For Ta5As4 (I4/m) we search for the share of As replaced by Sb that gives a mean nearest-neighbour distance of 2.64 Å within 0.01 Å. Each run is a PET-OMAD-S calculation in UPET. Only 0, 25, 50, 75 and 100 % are available as settings for a run.

Starting point: 50 %, which gives 2.68 Å. Above target. To learn which way the value moves, we run at 100 % as well and obtain 2.79 Å. The linear estimate from the two latest results is about 32 %. At 25 %, the nearest available setting, the result is 2.66 Å. Going further in the same direction, we run at 0 % and obtain 2.64 Å. This is within the tolerance, and the search is complete after four runs.